# Screening crystals of the WC type for a required elastic constant C44

This search covers 12 crystals of the WC type. The goal is an elastic constant C44 of 108.76 GPa within 5.00 GPa, and candidates are calculated one after another using MACE-MPA-0 in MACE. For each candidate we already have the formation energy from previous calculations, as listed here:

```
candidate,formation energy (eV/atom)
WC,-0.12
MoP,-0.67
CoCu,0.15
TaN,-1.10
NiPd,0.09
CrC,0.05
CoAg,0.45
AgMo,0.55
NbN,-1.09
TiCu,0.11
CuIr,0.10
MoC,-0.08
```

We rely on a trend seen earlier for crystals of the WC type: where the formation energy is higher, the elastic constant C44 is mostly lower. This helps decide which candidate comes next.

Run 1: CoCu, giving 46.97 GPa. To bring the value up toward the target, we try a lower formation energy. MoP, at -0.67 eV/atom, gives 154.05 GPa. To bring the value down toward the target, we try a higher formation energy. WC, at -0.12 eV/atom, gives 231.15 GPa. WC did not follow the rule of thumb and moved the result away from the target. We continue, keeping in mind that formation energy is not the whole story. Since the value is too high, the next choice is TiCu, whose formation energy of 0.11 eV/atom is higher. It yields 23.05 GPa. The last two results, joined by a straight line, indicate a formation energy of about 0.02 eV/atom. The next candidate is therefore CrC, whose formation energy of 0.05 eV/atom is closest, and the calculation gives 101.92 GPa. The result falls short, so we pick MoC, with a lower formation energy of -0.08 eV/atom. Its result is 111.22 GPa. This crystal falls within the tolerance of the target, so the search ends with it.